We search 11 crystals of four elements for a crystal with a band gap of 0.9 eV, accepting deviations up to 0.2 eV. Each candidate is calculated separately with DD-r2SCANH in VASP 6.6.1. The structures used here were not relaxed in the present calculations but had previously been relaxed with r2SCAN. Already available for every candidate is the mean atomic mass, listed in the following table.

```
candidate	structure	mean atomic mass (u)
Sr2HfTiO6	I4/m	50
AlGaInSb3	Imm2	96
Sc2GaIn2N5	R3m	46
HfTiPb2O6	P4/mmm	74
Si2GeSnO8	Pm	31
AlGaInP3	Imm2	51
YScV2O8	I-4	30
KAlC2O6	R-3	19
AlGaInAs3	Imm2	73
Ca2HgC3N6	C2/m	33
HfSi3Ge2N8	Cc	37
```

Among crystals of four elements, a higher mean atomic mass has in earlier results mostly gone together with a smaller band gap. The search uses this to decide which candidate to try.

As the first candidate we take Si2GeSnO8. Its band gap comes out at 5.6 eV. Because the last result is too high, we move to HfTiPb2O6, whose mean atomic mass of 74 u is higher. The calculation yields 3.0 eV. The result is above the target, so we continue with AlGaInSb3, a candidate with a higher mean atomic mass (96 u), and obtain 0.9 eV. The crystal therefore matches the target within the tolerance and is the one the search was looking for.